My goal was a minimum direct gap of 1.774 eV for GaS (P6_3/mmc), within 0.060 eV, by adjusting the biaxial strain in the (0001) plane. I did the calculations in GPAW 26.7.0 at the HSE06@PBE level. Before these calculations I had relaxed the crystal structures with PBE+D3(BJ). Any run I do has to be at one of 0, +1.5, +3 and +4.5 %, as no other settings are possible.

I started at 0 % and got 2.555 eV. The value from my first run was too high, and that run had used the last setting available in that direction. That left one side only, so I tried +1.5 % and got 2.167 eV.

A straight line through the last two runs reaches the target at about +3.0 %. The nearest setting I could use was +3 %, and it gave 1.793 eV. This is close enough to 1.774 eV, and the search ended with that run.